Sought: the thickness of a film with (10-10) faces at which Zr2AlN (P6_3/mmc) has a surface energy of 2.394 J/m², within 0.006 J/m². Calculations with PBEsol in VASP. Calculations can be run at 5.6, 8.4, 11.2 and 14 Å and at no other settings.

At 8.4 Å the value is 2.336 J/m². Too low, direction unknown from one run. Second run at 11.2 Å gives 2.393 J/m². The search is complete after two runs, as this result lies within tolerance.